Using VASP 6.6.1 with PBEsol, we search for the strain along [010] under uniaxial stress at which the transverse strain of ZrAlCu (Imma) equals -0.6 %, allowing 0.1 %. Runs can be performed at -3, -1.5, +1.5 and +3 %, but not at any intermediate setting.

Starting at -3 %, we obtain 0.7 %.

The result so far is too high. Since a crystal that is stretched in one direction usually shrinks across it, we move to +1.5 %, which gives -0.3 %.

A straight line through the last two runs reaches the target at about +2.8 %. The nearest available setting, +3 %, gives -0.6 %.

The result falls within the tolerance, and no further runs are needed.